We search for the thickness of a film with (100) faces that brings the minimum direct gap of ZrSO (P4/nmm) to 2.73 eV within 0.07 eV, using PBEsol0 in the unnamed code. A prior PBE relaxation fixes the structures used here. The available runs cover 3.6, 9, 14.4 and 19.9 Å and no settings in between.

A first calculation at 19.9 Å returns 2.57 eV. Because the first run sits at an end of the range and falls short, the search continues on the one remaining side. Setting 14.4 Å follows and yields 2.78 eV. That result meets the tolerance, and the search ends after two runs.